# The biaxial strain in the (001) plane at which AlSb (zinc blende) reaches a given band gap

The question here is what biaxial strain in the (001) plane brings the band gap of AlSb (zinc blende) to 1.216 eV, within 0.020 eV. Runs with r2SCAN in GPAW 26.7.0 are used to find it. Within this data set, results can only be looked up at 0, +1, +2 and +3 %.

The first run, at 0 %, gives 1.510 eV. The first run used a setting at one end of the available range, and its value came out too high. Only settings on one side of it remain, so the next run uses +1 %. It gives 1.371 eV.

From a straight line through the last two points, the target lies at about +2.1 %. The run at +2 %, which is closest to that, gives 1.228 eV. This is within the tolerance, and the search ends after three runs.